### Searching over the pressure for a target Fermi velocity in Au3Sn (P-6m2)

Using SIESTA with AM05, we search for the pressure at which the Fermi velocity of Au3Sn (P-6m2) equals 11.84 ×10⁵ m/s within 0.02 ×10⁵ m/s. Calculations are possible at 0, 2.5, 5, 7.5 and 10 GPa, but not at any setting in between.

The first run, at 7.5 GPa, gives 12.02 ×10⁵ m/s. Since the value is too high and one run cannot indicate the direction, we try 5 GPa next. This gives 11.98 ×10⁵ m/s. The direction was right but the step too short, so we continue to 0 GPa, which gives 11.80 ×10⁵ m/s. The results at 0 GPa and 5 GPa bracket the target. A run at 2.5 GPa, in between, gives 11.91 ×10⁵ m/s. Neither 0 GPa nor 2.5 GPa gives a result within the tolerance, even though the target of 11.84 ×10⁵ m/s lies between them and they are adjacent settings. The closest result is that of 0 GPa, namely 11.80 ×10⁵ m/s, and a linear estimate places the target at about 0.9 GPa.